**Finding a crystal with a set density among crystals that contain silicon**

Which of 12 crystals that contain silicon reaches a density of 9.8 g/cm³, within 0.3 g/cm³? We answer this with SevenNet-0 in SevenNet, calculating one candidate at a time. The table below lists the mean atomic mass of each candidate, which is already known.

| candidate | structure | mean atomic mass (u) |
|---|---|---|
| Hf2SiN4 | P-3m1 | 63.01 |
| PdPtSi2 | Pmc2_1 | 89.42 |
| HfTiMo2Si8 | P2 | 53.58 |
| SiC | R3m | 20.05 |
| HfSi2C3 | P6_3mc | 45.12 |
| WSi2 | P6_222 | 80.00 |
| Ti3Co2NiSiGe2 | Pm | 54.83 |
| Ni3Pd3Si2Ge | P-6 | 69.35 |
| HfSi2SnO8 | C2 | 40.11 |
| SiGePb2O8 | C2/m | 53.59 |
| Ca2Hg3Si | R-3m | 118.34 |
| MgZnSi2O6 | I222 | 24.18 |

For crystals that contain silicon, earlier results link a higher mean atomic mass to a higher density in most cases, and the choice of the next candidate follows this trend.

The first candidate is HfTiMo2Si8, with a density of 6.2 g/cm³.

The result falls short of the target. We pick PdPtSi2, with a higher mean atomic mass of 89.42 u, and obtain 9.7 g/cm³.

The result falls within the tolerance of the target, so this crystal is the one sought, found after two runs.